The aim is to find the biaxial strain in the (11-20) plane at which the strain normal to the plane of Si4Ge5Sn (R3m) reaches -1.355 %, within 0.100 %. Calculations with MACE-MPA-0 in MACE are used to answer this. Because the runs were restricted to -2, -1, +1 and +2 %, intermediate settings are not considered here.

Starting at +1 %, the calculation returns -0.689 %. As the result is too high and a crystal that is stretched in a plane usually gets thinner across it, the search moves to +2 %. That run gives -1.332 %. In total two runs were needed, as this result falls within the tolerance.